Finding the pressure that gives SrO (CsCl type) a target mean nearest-neighbour distance

I look for the pressure at which the mean nearest-neighbour distance of SrO (CsCl type) comes to 2.5682 Å, within 0.0060 Å, using HSE06 in VASP. Runs were possible only at 0, 5, 10, 15 and 20 GPa, so the answer is limited to these settings.

Starting at 0 GPa, I get 2.6915 Å. The last result was too high. Since pressure usually brings the atoms closer together, the target lies toward 5 GPa, and that run gave 2.6512 Å. Drawing a straight line through the last two results, I expect the target at about 15.3 GPa. At 15 GPa, the nearest setting, I get 2.5899 Å. A linear estimate gives about 18.5 GPa. The nearest setting to that is 20 GPa, where the result is 2.5649 Å. The target is met at 20 GPa, with 2.5649 Å, after four runs.